# Finding the strain along [0001] under uniaxial stress that gives NaAuTe (P6_3/mmc) a chosen transverse strain

Using PBE in GPAW 26.7.0, we look for the strain along [0001] under uniaxial stress that brings the transverse strain of NaAuTe (P6_3/mmc) to 0.028 %, within 0.006 %. You may choose only among -1, -0.5, +0.5 and +1 %, since no other settings can be run.

A first calculation at +0.5 % yields -0.029 %. To correct a value that is too low, we use the fact that a crystal that is stretched in one direction usually shrinks across it. This leads to -1 %, and the run gives 0.062 %. The last two runs define a straight line, which crosses the target at about -0.44 %. At -0.5 %, the nearest available setting, the result is 0.030 %. This meets the tolerance, and the search finishes.